## Finding a suitable mean nearest-neighbour distance among crystals of space group P-6m2

We have 12 crystals of space group P-6m2 and want one whose mean nearest-neighbour distance is 2.7392 Å, give or take 0.0300 Å. The mean nearest-neighbour distance is calculated with VASP at the rev-vdW-DF2 level, one crystal at a time. For every candidate we already know the mean atomic mass, as shown in the following table.

```
candidate   mean atomic mass (u)
In2PBr                      85.1
TaMo3Se8                    91.7
VWSe2S2                     76.1
GaB5P3N3                    21.6
VWP2Cl2                     61.3
ScInSbI                    102.1
MoSnSe2S2                   72.8
Re2WS6                      83.2
CdGeN2                      53.3
HfWMo2S8                    67.6
TaMo3Te6S2                 108.2
SnTeS                       92.8
```

Among crystals of space group P-6m2, a higher mean atomic mass has mostly gone with a larger mean nearest-neighbour distance in earlier results, and this helps us decide what to try next.

1. First, ScInSbI: the calculation gives 2.9315 Å.
2. Too high. Following the rule of thumb, we move to a lower mean atomic mass and try In2PBr (85.1 u), which gives 2.7293 Å.

The result is near enough to 2.7392 Å, and this crystal is the one we wanted.